The lattice parameter a of MgZn3O4 (Cmc2_1) was to be brought to 6.950 Å, within 0.030 Å, by choosing the share of Zn replaced by Cd. Each run used PBEsol in SIESTA. Runs were possible only at 0, 16.7, 66.7, 83.3 and 100 %.

A first calculation at 66.7 % returned 6.816 Å. Too low, but one point did not fix the direction. A second run at 16.7 % gave 6.613 Å. A straight line through the two latest runs gave about 100 % for the target, so the next run was at 100 %, the closest available. It gave 7.165 Å. Since the results at 66.7 % and 100 % bracketed the target, 83.3 % was tried next and gave 6.962 Å. The result fell inside the tolerance, so no further runs were made. The search took four runs.